Crystals that contain aluminium: a search by band gap

We look for a crystal with a band gap of 2.0 eV, allowing 0.1 eV. There are 11 candidates, all crystals that contain aluminium. The calculations use HSE06 in VASP, one candidate at a time. The crystal structures were relaxed beforehand with a different method, PBEsol.

The candidates and their known mean atomic mass are listed here.

```
candidate       structure  mean atomic mass (u)
Al3In4As7              C2                    76
Al2InAs3           Cmc2_1                    66
AlRuBi2O6            C2/m                    64
Al3In3Sb2As2P2         Cm                    73
Al5InAs3P3             P1                    47
Al3In3Sb4As2           Cm                    89
Al4GaSb5              R3m                    79
AlGaO3                 Pm                    29
AlIn2P2N             P3m1                    55
Y6AlInN8            P-42m                    49
Sc4AlInN6              Pm                    34
```

Among crystals that contain aluminium, earlier results link mean atomic mass and band gap. A higher mean atomic mass mostly means a smaller band gap. We pick candidates on that basis.

We begin with Al4GaSb5 and get 1.4 eV. That is too low. So a crystal with a lower mean atomic mass is next: Al3In3Sb2As2P2, with 73 u. It gives 1.3 eV. The result for Al3In3Sb2As2P2 moved away from the target. This goes against the rule of thumb. So the mean atomic mass is not all that counts. The search goes on. Since the value falls short of the target, the next candidate should have a lower mean atomic mass. The calculation for AlRuBi2O6, whose mean atomic mass is 64 u, gives 0.0 eV. This is further from the target, not closer. So the mean atomic mass is not the only factor. We go on with the search after AlRuBi2O6. The next candidate, Sc4AlInN6, was chosen for its lower mean atomic mass of 34 u, because the previous value was too low. It gave 2.0 eV. This is the crystal we were looking for.